### Finding a target Debye temperature among crystals of three elements

The aim was to find which of 10 crystals of three elements had a Debye temperature of 231.4 K, within 20.0 K. The Debye temperature was calculated for one candidate at a time with r2SCAN in the unnamed plane-wave code.

The mean atomic mass was available for all candidates before the search and is shown in the following table.

| candidate | mean atomic mass (u) |
|---|---|
| YTiGa (P4/nmm) | 69 |
| PbTiO3 (cubic perovskite) | 61 |
| TiSi3O8 (P2/m) | 22 |
| Al4RhRu3 (Im-3m) | 64 |
| SnPb3Se4 (Cmmm) | 132 |
| AgIrW2 (Pmm2) | 167 |
| ScZrN2 (Pmmn) | 41 |
| HfZn2Ga (P4/mmm) | 95 |
| W2PN3 (Cm) | 73 |
| AlGaAu (half-Heusler) | 98 |

Earlier results for crystals of three elements showed that those with a higher mean atomic mass mostly had a lower Debye temperature. This guided the choice of candidates. The first candidate was Al4RhRu3, with a Debye temperature of 534.5 K. The result was above the target, and the next candidate was chosen with a higher mean atomic mass. This was AlGaAu (98 u), which gave 236.9 K. This was the crystal that had been looked for, and the search ended after two runs.